We look for a crystal among 12 crystals that contain vanadium whose formation energy is −0.455 eV/atom, to within 0.100 eV/atom. Each candidate is calculated separately with LDA, using VASP.

The table below lists the volume per atom of each candidate, known from earlier calculations.

```
candidate,structure,volume per atom (Å³)
VWN,Cm,11.04
VMoC,I-4m2,11.41
TaV5Si2C4,P-3m1,10.56
MgVN2,P3m1,10.00
Cs4VAlP4,I222,30.90
NaVSeS,P-6m2,16.68
ScTi6V,P-6m2,16.24
TiVO4,I-4m2,10.65
Hf3VO8,Amm2,10.12
TiVSi2,Pmm2,13.40
BaCaVO4,I4mm,12.96
ZrVSnC,P3m1,18.42
```

The choice is guided by earlier results for crystals that contain vanadium. In those, crystals with a larger volume per atom mostly show a higher formation energy. We begin with ScTi6V. Result: 0.097 eV/atom. That is too high, so a crystal with a smaller volume per atom is next: TiVSi2, with a volume per atom of 13.40 Å³. It gives −0.482 eV/atom. This value matches the target of −0.455 eV/atom, so the crystal is the one sought, and we stop here.